For Zn3HgTe4 (P3m1), we seek the biaxial strain in the (11-20) plane at which the volume per atom equals 30.846 Å³ within 0.080 Å³, using r2SCAN calculations in VASP. For reference, the available settings are -1.5, 0, +1.5 and +3 %, and no others.

We begin at 0 %, which gives 30.235 Å³. A value that is too low calls for a change of setting, and stretching a crystal usually gives it more volume. The next choice is +3 %, with a result of 31.395 Å³. A linear estimate based on the two most recent runs points to about +1.6 %. Running at the nearest setting, +1.5 %, gives 30.796 Å³. This meets the target: at +1.5 %, the value is 30.796 Å³, after three runs in all.

All runs described so far appear in the following table, in the order they were carried out.

\begin{tabular}{lr}
\hline
strain (\%) & volume per atom (Å³) \\
\hline
0 & 30.235 \\
3 & 31.395 \\
1.5 & 30.796 \\
\hline
\end{tabular}